### Finding the biaxial strain in the (001) plane at which ZrTi2CrC4 (C2/m) attains a chosen density

This section concerns the biaxial strain in the (001) plane needed for the density of ZrTi2CrC4 (C2/m) to reach 5.640 g/cm³, within a tolerance of 0.007 g/cm³. I ran PET-OMat-S calculations in UPET at successive settings. Calculations can be carried out only at the following settings: -1, -0.5, 0, +0.5 and +1 %.

The first run, at +0.5 %, gave 5.625 g/cm³.

Given that stretching a crystal usually lowers its density, and that the value so far was too low, the appropriate next setting was -0.5 %. At this setting I found 5.701 g/cm³.

With the target enclosed by the runs at -0.5 % and +0.5 %, the next calculation used 0 % and yielded 5.662 g/cm³.

For the adjacent settings 0 % and +0.5 %, the results enclose 5.640 g/cm³ but remain outside the tolerance. I found the closest agreement for +0.5 %, with 5.625 g/cm³. Linear interpolation between 0 % and +0.5 % suggests that the target corresponds to about +0.30 %.

For reference, I give every run in the following table, in the order in which it was performed.

| strain (%) | density (g/cm³) |
|---|---|
| 0.5 | 5.625 |
| -0.5 | 5.701 |
| 0 | 5.662 |